The maximum gap near the Fermi level of In5As4P (Cm) depends on the share of In replaced by Zn. The setting at which it reaches 0.255 eV, within 0.010 eV, is located here by calculations with r2SCAN in VASP. Only the settings 0, 6.67, 10 and 20 % are accessible to calculation.

The initial run is made at 10 %. It gives 0.387 eV. The result lies above the target. To establish which way to move, a second run is made at 0 %, yielding 0.251 eV. The deviation from the target is within the tolerance, and the search ends here. If one interpolates between the runs, the setting for exactly 0.255 eV is about 0.29 %.